For Mg5ZnO6 (P31m), the share of Mg replaced by Cd was sought at which the band gap equalled 2.05 eV to within 0.10 eV. The band gap was calculated with WC using GPAW 26.7.0. The crystal structures had been relaxed beforehand with PBEsol. Only the settings 0, 20, 60, 80 and 100 % were accessible to the calculations.

Starting at 0 %, the calculation gave a value of 2.84 eV.

Because the opening run sat at an extreme of the range and its result exceeded the target, the search continued from the one side left open. Setting 20 % was tried next and yielded 2.11 eV.

This met the target of 2.05 eV within the tolerance, and no further runs were made.